Target: density of Al3Pd4Ge (R3) equal to 9.38 g/cm³ (tolerance 0.20 g/cm³). Varied: share of Pd replaced by Pt. Method: MACE-MPA-0, MACE 0.3.16. Calculations are available only at 0, 25, 50, 75 and 100 %.

Starting value: 11.80 g/cm³ at 75 %. Too high. To find the direction, the next run is made at 50 %, giving 10.60 g/cm³. A linear estimate based on the last two runs gives 25 %. The closest available setting is 25 %. It yields 9.38 g/cm³. This is within the tolerance, and the search ends.